The question is which pressure gives Ni3Cu3Sn2 (R3m) a density of 9.56 g/cm³, to within 0.02 g/cm³, and it is answered by r2SCAN calculations in VASP. Here the available settings are 0, 1.5, 3, 4.5 and 6 GPa, and results exist for no others.

The search opens with a run at 0 GPa, which gives 9.46 g/cm³.
The result up to now is too low. It is known that pressure raises the density, so the setting should be changed in that sense, and we therefore try 1.5 GPa, obtaining 9.55 g/cm³.
With this result inside the tolerance, the search is finished.